Finding the right biaxial strain in the (010) plane for the mean nearest-neighbour distance of SrGa2In2 (Imm2)

Our aim was to tune the biaxial strain in the (010) plane until the mean nearest-neighbour distance of SrGa2In2 (Imm2) came within 0.0020 Å of 2.8663 Å. All runs were done in CP2K with PBE. Our choice was restricted to the settings we could actually run, which were -2.4, -1.6, -0.8 and 0 %.

The run at 0 % comes out at 2.8986 Å. Since stretching a crystal usually moves its atoms apart and our value was too high, it made sense to try -1.6 % next. That run gave 2.8663 Å. That is within the tolerance, so the search stops here.